A crystal with a specified substitution energy from among platinum-doped crystals

The aim was to identify, among 8 platinum-doped crystals, a crystal whose substitution energy is −0.95 eV to within 0.20 eV, with each candidate calculated in turn by HSE06 in the unnamed plane-wave code.

The following table collects the distances to the site's neighbours of the candidates, which are known from earlier calculations.

```
candidate,crystal structure,defect,mean distance to neighbours (Å)
TaPd3,I4/mmm,"Pt-doped, cell of 36 atoms",2.7770
V3Co,Pm-3n,"Pt-doped, cell of 32 atoms",2.6294
AlPd,P2_13,"Pt-doped, cell of 32 atoms",2.7860
NbN,WC type,"Pt-doped, cell of 36 atoms",2.3941
GeO2,P4_2/mnm,"Pt-doped, cell of 24 atoms",1.9672
Ir3W,P6_3/mmc,"Pt-doped, cell of 24 atoms",2.7409
Ni2Si3,P6_3/mmc,"Pt-doped, cell of 30 atoms",2.4723
TiAu,P4/nmm,"Pt-doped, cell of 32 atoms",2.9654
```

In earlier results for platinum-doped crystals, crystals with a larger distance to the site's neighbours mostly had a lower substitution energy, which guides the selection here.

1. For the first candidate, Pt-doped Ir3W, the calculation gives 0.51 eV.
2. With the result above the target, we turned to Pt-doped TiAu, whose distance to the site's neighbours of 2.9654 Å is larger, and found −0.91 eV.

With this result, the search has found the crystal it was looking for, after two runs.